Target mean nearest-neighbour distance of Al2In5As6P (Imm2): scan in biaxial strain in the (001) plane

At which biaxial strain in the (001) plane does Al2In5As6P (Imm2) reach a mean nearest-neighbour distance of 2.5582 Å, within 0.0006 Å? This is determined by calculations with PET-OMat-S+D3(BJ) in UPET. Calculations are available only at -1.5, -1, -0.5 and 0 %.

Starting value: 2.5617 Å at 0 %. Value so far: too high. Physically, stretching a crystal usually moves its atoms apart. The search therefore moves to -1 %, with the result 2.5542 Å. Fitting a straight line to the last two results puts the target near -0.47 %. The run at -0.5 %, the closest available setting, gives 2.5579 Å. This is within the tolerance, and the search ends.